## Control of the in-plane stress of Ge3Sn2 (R-3m) through the biaxial strain in the (0001) plane

We sought the biaxial strain in the (0001) plane at which the in-plane stress of Ge3Sn2 (R-3m) reaches 0.854 GPa, within 0.200 GPa. The in-plane stress was calculated with GFN1-xTB in tblite. Only -1.6, -0.8, +0.8 and +1.6 % are available as settings for the runs.

Starting at +1.6 %, we obtain 1.693 GPa. It is known that more stretching needs more tensile stress. The result so far was too high, so the next setting was +0.8 %. This gave 0.848 GPa. This is within the tolerance, and the search ends.